At which biaxial strain in its plane does the electron affinity of ZnO (single layer) reach 3.343 eV, within 0.020 eV? Calculations with r2SCAN in VASP answer this. Runs are available only at 0, +0.75, +1.5 and +3 %.

The run at 0 % comes first and gives 3.094 eV.

Since the first run was already at an end of the range and came out too low, all remaining settings lie on one side. +1.5 % is next and gives 3.329 eV.

That is within tolerance, so no further run is needed. The search took two runs.